Tuning the minimum direct gap of Rb2MgZnF6 (P4/mmm) through the biaxial strain in the (001) plane

The question here is at which biaxial strain in the (001) plane the minimum direct gap of Rb2MgZnF6 (P4/mmm) comes to 5.95 eV, to within 0.01 eV. Calculations with PBE+D4 in CP2K are used to find it. We take the crystal structures as relaxed earlier with PBEsol. Calculations can be run only at the settings -0.75, 0, +0.75 and +1.5 %.

At 0 %, the first calculation yields 6.05 eV. The result exceeds the target, and we do not yet know which way to go. So we try +0.75 %, where the value is 6.01 eV. Fitting a straight line to the last two points, we expect the target at roughly +1.87 %. The closest available choice, +1.5 %, yields 5.95 eV. This value is close enough to the target, so the search is finished.

All runs described above are summarised in the next table, in the order in which they were made.

\begin{tabular}{lr}
\hline
strain (\%) & minimum direct gap (eV) \\
\hline
0 & 6.05 \\
0.75 & 6.01 \\
1.5 & 5.95 \\
\hline
\end{tabular}